Goal: find the pressure at which the change in volume per atom of Si2GeO6 (C222) is -7.490 %, give or take 0.400 %. The calculations are done with PBEsol in GPAW 26.7.0. The available settings are 2.5, 5, 7.5 and 10 GPa, and no others can be run.

Our first run is at 2.5 GPa, with a result of -2.140 %.

With the first run at one end of the range and its value too high, the remaining choices all lie on one side. Running 5 GPa gives -4.192 %.

A linear estimate from the last two runs gives about 9.0 GPa. The nearest setting we can use is 10 GPa, and it gives -8.367 %.

Since the target falls between 5 GPa and 10 GPa, the next run is at 7.5 GPa, in between. The result is -6.227 %.

No setting hits the target here. 7.5 GPa and 10 GPa sit next to each other and their results bracket -7.490 %, yet both miss the tolerance. The nearest one is 10 GPa, at -8.367 %, and interpolating linearly between them puts the target at roughly 9.0 GPa.